Which of 8 crystals of space group P6_3/mmc has a bulk modulus of 319.07 GPa, within 10.00 GPa? The bulk modulus is calculated with PET-OMat-S in UPET, one candidate at a time.

The table below lists the volume per atom of each candidate, taken from earlier calculations.

| candidate | volume per atom (Å³) |
|---|---|
| NaNbO2 | 11.476 |
| Li3P | 14.609 |
| VWN2 | 9.428 |
| Li3Sb | 19.813 |
| NaNbSe2 | 20.937 |
| NbVN2 | 9.870 |
| Ti2SnB | 16.163 |
| Li3As | 16.075 |

The choice is guided by earlier results for crystals of space group P6_3/mmc: those with a larger volume per atom mostly have a lower bulk modulus.

First, Li3P is calculated, giving 39.91 GPa. VWN2 follows, as its volume per atom of 9.428 Å³ is smaller and the last result was too low. The result is 362.25 GPa. From a linear estimate through the last two results, the target lies near a volume per atom of 10.122 Å³. The closest remaining candidate is NbVN2, at 9.870 Å³, giving 319.19 GPa. With the target of 319.07 GPa met within the tolerance, this crystal is the one that was looked for.